Setting the electron affinity of BN (Fmm2) by number of layers

Target: an electron affinity of 0.98 eV for BN (Fmm2), within 0.03 eV. Setting: number of layers. Method: LAK in VASP. For the record, rev-vdW-DF2 was used to relax the crystal structures before these values were calculated. For this, the options are 1, 2, 3 and 5 layers, with nothing outside that list.

First up is 3 layers, giving 1.44 eV. This is too high, and the right direction is not yet known. At 2 layers, the second run gives 1.18 eV.

Still not far enough, although the direction was right. At 1 layer, the result is 0.99 eV. Close enough to 0.98 eV, so no further runs are needed.